**Finding the shear strain ε_xz that gives SnSe2 (CdI2 type) its wanted shortest interatomic distance**

Calculations with PBEsol in the unnamed code tell us at which shear strain ε_xz the shortest interatomic distance of SnSe2 (CdI2 type) equals 2.704 Å within 0.001 Å. The available runs use 0, +0.86, +1.14, +1.43, +1.71 and +2 %, and nothing lies in between.

A first run at +2 % returns 2.687 Å.
The search starts at the end of the available range, but the value there is too low. As a result, every remaining candidate lies on one side, and +1.43 % comes next. It yields 2.692 Å.
The last two runs, joined by a straight line, point to about +0.06 %. At 0 %, the nearest available setting, we find 2.704 Å.
This meets the target of 2.704 Å within the tolerance, after three runs in total.